At what share of K replaced by Rb is the density of K3TaO8 (I-42m) equal to 3.93 g/cm³, within 0.04 g/cm³? PBEsol calculations in VASP 6.6.1 give the answer. The search is limited to 0, 33.3, 66.7 and 100 %, as runs at other settings are not possible.

Starting at 100 % gives 4.73 g/cm³.
Starting at the extreme setting left a value that is too high. Every remaining setting lies on one side. The next run uses 33.3 % and gives 4.23 g/cm³.
Right direction, too short a step. The next run goes on to 0 % and gives 3.94 g/cm³.
The result lies within the tolerance, so no further run is needed.

The runs, in the order in which they were carried out, are as follows.

| share replaced (%) | density (g/cm³) |
|---|---|
| 100 | 4.73 |
| 33.3 | 4.23 |
| 0 | 3.94 |